This search looks for the biaxial strain in the (001) plane at which the in-plane stress of Al2NiRu (P4/mmm) comes to 9.98 GPa, to within 1.00 GPa. PBEsol calculations, run in VASP. Only -3, -1.5, +1.5 and +3 % are open for calculation.

At +1.5 % the result is 4.90 GPa.

Current result: too low. Because more stretching needs more tensile stress, +3 % is the setting to try next. The run gives 9.61 GPa. This is within tolerance of the target, so the search ends.